## Screening crystals that contain aluminium by bulk modulus

The task: among 9 crystals that contain aluminium, find one with a bulk modulus of 176 GPa, within 6 GPa. Each candidate takes a PET-OMAD-S calculation in UPET, run one after another.

Each candidate's volume per atom is known from earlier calculations and is shown below.

| candidate | volume per atom (Å³) |
|---|---|
| AlIn3N4 (Pm-3m) | 11.69 |
| AlGa2InSb3As (Cm) | 28.64 |
| AlNi (P4/mmm) | 11.73 |
| ScAlGa2N4 (P3m1) | 11.83 |
| LaAl2N3 (P-3m1) | 11.01 |
| La3AlN (Pm-3m) | 26.00 |
| AlF3 (R-3c) | 11.19 |
| YAl4N5 (Immm) | 9.65 |
| AlB2As3 (I-4m2) | 16.41 |

Earlier results show a rule for crystals that contain aluminium: if the volume per atom is larger, the bulk modulus is mostly lower. The choice follows this rule.

First comes AlGa2InSb3As: 48 GPa. Since the value is too low, the next candidate has a smaller volume per atom: AlB2As3 with 16.41 Å³, giving 105 GPa. This lies below the target. A crystal with a smaller volume per atom comes next, namely LaAl2N3 (11.01 Å³), and the result is 177 GPa. This is the crystal we were looking for.